**Finding the biaxial strain in the (001) plane that gives YSc4N5 (Immm) a wanted minimum direct gap**

Using r2SCAN in VASP, we calculate the minimum direct gap of YSc4N5 (Immm) at several values of the biaxial strain in the (001) plane until it reaches 0.87 eV, within 0.01 eV. Here the available settings are -1.6, -0.8, 0, +0.8 and +1.6 %, and results exist for no others.

At +0.8 %, the first run gives a value of 0.94 eV.

The value is above the target, but one run alone does not show the direction, so we try +1.6 % next and obtain 0.97 eV.

Drawing a straight line through the last two results, we expect the target near -1.07 %. We therefore run at -0.8 %, the closest available setting, and obtain 0.87 eV.

That is close enough to the target, and the search is complete after three runs.